**Finding the biaxial strain in the (001) plane at which Al2GaIn2P5 (Cm) reaches a target mean nearest-neighbour distance**

To find the biaxial strain in the (001) plane that gives Al2GaIn2P5 (Cm) a mean nearest-neighbour distance of 2.3995 Å (within 0.0010 Å), I ran a series of GFN1-xTB calculations in tblite 0.8.0. The set of settings is fixed at -3, -2, -1 and 0 %, and runs outside that set are not possible.

I started at 0 %, which gives 2.4289 Å. Here it helps to recall that stretching a crystal usually moves its atoms apart. The value is currently too high, so the next run uses -2 % and gives 2.4100 Å.

A straight line through the last two runs reaches the target at about -3.1 %. The nearest available setting is -3 %, which gives 2.4000 Å. That falls within the tolerance around the target, which ends the search.